Adjusting biaxial strain in the (001) plane to reach a target elastic constant C33 in AlGa2N3 (I-4m2)

Calculations at the PBEsol level in Quantum ESPRESSO are used here to find at which biaxial strain in the (001) plane the elastic constant C33 of AlGa2N3 (I-4m2) equals 283.09 GPa, within 2.00 GPa. For now, the runs are limited to the settings -1, -0.5, 0, +0.5 and +1 %.

A first run at 0 % comes out at 273.01 GPa. Next comes +1 %, because the value is too low and one run alone does not tell which way to go. This gives 253.34 GPa. Using a straight line through the two latest results gives about -0.51 %, and the run at -0.5 %, the nearest setting, gives 283.27 GPa. With this result inside the tolerance, no further runs are needed.